This brief looks among 8 crystals of space group P4/m for one with a bulk modulus of 147.26 GPa, with a tolerance of 7.00 GPa. Runs use SevenNet-l3i5 in SevenNet, one candidate at a time. Earlier calculations give the formation energy of each candidate:

| candidate | formation energy (eV/atom) |
|---|---|
| Sr2HfSnO6 | -2.8053 |
| MnCr4FeB4 | -0.4816 |
| Fe2CoNi2 | -0.0911 |
| Cs2GeSnI6 | -1.0004 |
| Na2TaNbO6 | -2.5257 |
| MnFeW4B4 | -0.4135 |
| Cr4FeCoB4 | -0.4562 |
| Li2TaNbO6 | -2.4973 |

For crystals of space group P4/m, earlier results show formation energy and bulk modulus mostly rising together: a higher formation energy usually means a higher bulk modulus. I pick candidates accordingly.

Starting with MnFeW4B4, I obtain 314.42 GPa. That is too high, so I turn to a crystal with a lower formation energy: Li2TaNbO6, at -2.4973 eV/atom. It gives 143.15 GPa. It matches the target of 147.26 GPa, and I stop after two runs.